## Locating the share of S replaced by Se at which PtS (P4_2/m) reached the desired lattice parameter c

The search concerned PtS (P4_2/m): at which share of S replaced by Se would its lattice parameter c be 6.93 Å, within 0.02 Å? It was carried out with PET-OMat-S in UPET. No settings other than 0, 12.5, 50, 75 and 100 % could be used for the runs.

A first run was made at 0 %. It gave 6.68 Å.
A value that was too low came from the first run, which had used the outermost setting. This left settings on a single side, and the run with 12.5 % that came next gave 6.72 Å.
By a linear estimate through the last two points, the target lay at about 78 %. At 75 %, the nearest setting that could be used, the result was 6.94 Å.
It fell within the tolerance, so the search stopped at this point.